# Setting biaxial strain in the (0001) plane to reach a given volume per atom in SiSe2 (CdI2 type)

Task: find the biaxial strain in the (0001) plane at which the volume per atom of SiSe2 (CdI2 type) reaches 22.53 Å³, within 0.04 Å³. Calculations with rVV10 in VASP. Runs are available only at 0, +0.75, +1.5 and +2.25 %.

Initial setting +2.25 %, result 23.01 Å³.

The result is too high, and stretching a crystal usually gives it more volume. That points to +0.75 %, which was run next and gives 22.61 Å³.

Still short of the target. Further on at 0 % gives 22.40 Å³.

Neither 0 % nor +0.75 % gives a value within tolerance, although the target of 22.53 Å³ lies between the two results and no setting exists between them. +0.75 % is nearer, at 22.61 Å³. Interpolated setting for the target: about +0.46 %.